The task is to find, among 12 crystals of space group R-3m, a crystal with a density of 14.8 g/cm³. The tolerance is 0.2 g/cm³. The calculations use LDA in the unnamed plane-wave code, one candidate at a time.

For every candidate, the mean atomic mass is known beforehand. The following table gives it.

| candidate | mean atomic mass (u) |
|---|---|
| InP3 | 51.94 |
| Bi2Te3 | 160.15 |
| NiO2 | 30.23 |
| Ca2AsI | 70.49 |
| Ti8C5 | 34.08 |
| Y2Rh3Ge | 93.20 |
| In3Cu | 102.00 |
| P | 30.97 |
| B6As | 19.97 |
| Cs2NaAlF6 | 42.98 |
| Hg | 200.59 |
| Bi2Se3 | 130.97 |

Earlier results for crystals of space group R-3m help here. In them, mean atomic mass and density mostly increase together. The choice of candidate follows from this.

We start with Bi2Te3. The calculation gives 8.1 g/cm³. The value is too low. We therefore choose a crystal with a higher mean atomic mass. That crystal is Hg, with 200.59 u. It gives 14.7 g/cm³. The result lies within the tolerance. So this is the crystal sought.